# Finding the biaxial strain in the (0001) plane that gives Sc2AlInO6 (R3) a target band gap

To find the biaxial strain in the (0001) plane that brings the band gap of Sc2AlInO6 (R3) to 3.13 eV (within 0.02 eV), I ran a series of PBEsol calculations with SIESTA 5.4.2. The choice is limited to 0, +0.5, +1 and +1.5 %, so any answer has to be one of those.

At 0 % the result is 3.34 eV. Too high on the first try, and that try was already at one end of the range. So the remaining candidates all lie on one side, and the next run uses +0.5 %, giving 3.23 eV. Drawing a straight line through the last two points puts the target near +0.95 %. The closest setting I can use is +1 %, and it gives 3.13 eV. That is within the tolerance, so the search stops here.